For Ti2Mo2CN (I-4m2), the pressure giving a lattice parameter c of 8.1476 Å within 0.0200 Å is located with PBE calculations in SIESTA. The accessible settings are limited to 0, 3, 6 and 12 GPa.

The first run, at 3 GPa, gives 8.4020 Å. 12 GPa is chosen next because the value is too high and pressure usually shortens the lattice parameters. It gives 8.1491 Å. This is within tolerance of the target, and the search ends.